The question is which of 11 crystals that contain magnesium has an elastic constant C33 of 91.6 GPa, within 5.0 GPa. The elastic constant C33 is calculated for one candidate at a time with PET-OMat-S in UPET.

Earlier calculations already give the mean nearest-neighbour distance for every candidate. These values are collected in the following table.

| candidate | structure | mean nearest-neighbour distance (Å) |
|---|---|---|
| MgCd3Cu2O6 | P31m | 2.036 |
| MgGeN2 | I-42d | 1.942 |
| SrMg2Bi2 | P-3m1 | 3.075 |
| MgMnTe2 | R3m | 2.760 |
| Mg3Hg3SeS5 | P3m1 | 2.524 |
| Mg2ReB6 | P6/mmm | 1.978 |
| MgHfHg6 | P-6m2 | 3.038 |
| MgCd2CuS4 | P3m1 | 2.444 |
| Mg2ZnPd | P4/mmm | 2.782 |
| Y2MgSiS6 | P-6m2 | 2.462 |
| MgPbBi2 | P4/mmm | 3.312 |

For crystals that contain magnesium, earlier results suggest that a larger mean nearest-neighbour distance mostly goes with a lower elastic constant C33, and the choice of candidates follows this. The calculation for MgMnTe2, the first candidate, gives 56.8 GPa. Too low, so I pick Mg3Hg3SeS5, whose mean nearest-neighbour distance is smaller at 2.524 Å. Its result is 83.7 GPa. A straight line through the last two results puts the target at a mean nearest-neighbour distance of about 2.455 Å. Of those left, Y2MgSiS6 comes nearest (2.462 Å). It gives 64.2 GPa. Y2MgSiS6 does not follow the rule of thumb: its result moved away from the target. So mean nearest-neighbour distance is not the whole story. The search goes on. Since the value is too low, a smaller mean nearest-neighbour distance is needed. MgCd2CuS4 has 2.444 Å and gives 90.3 GPa. So this is the crystal that fits the target of 91.6 GPa. The search ends after four runs.